## The lattice parameter a of crystals with the fluorite structure and the choice of a candidate

Among 14 crystals with the fluorite structure, a crystal is sought whose lattice parameter a is 6.78 Å, within 0.09 Å. Each candidate is calculated in turn with CHGNet 0.3.0, using the chgnet package. The following table lists the mean atomic mass of each candidate, which is already known.

<table>
<tr><th>candidate</th><th>mean atomic mass (u)</th></tr>
<tr><td>PbF2</td><td>81.73</td></tr>
<tr><td>AuSb2</td><td>146.83</td></tr>
<tr><td>TaH2</td><td>60.99</td></tr>
<tr><td>VH2</td><td>17.65</td></tr>
<tr><td>HfO2</td><td>70.16</td></tr>
<tr><td>CaBr2</td><td>66.63</td></tr>
<tr><td>CaCl2</td><td>36.99</td></tr>
<tr><td>PtSn2</td><td>144.17</td></tr>
<tr><td>TiF2</td><td>28.62</td></tr>
<tr><td>SrF2</td><td>41.87</td></tr>
<tr><td>CeO2</td><td>57.37</td></tr>
<tr><td>LuH2</td><td>59.00</td></tr>
<tr><td>SiO2</td><td>20.03</td></tr>
<tr><td>CaF2</td><td>26.02</td></tr>
</table>

For crystals with the fluorite structure, previous results indicate that the lattice parameter a is mostly larger where the mean atomic mass is higher. Candidates are chosen accordingly.

The first candidate is HfO2, whose lattice parameter a comes out as 5.07 Å. This is too low, so a crystal with a higher mean atomic mass is taken next: AuSb2, whose mean atomic mass is 146.83 u. It gives 6.82 Å. With the target at 6.78 Å, this result is close enough, and the search concludes with this crystal.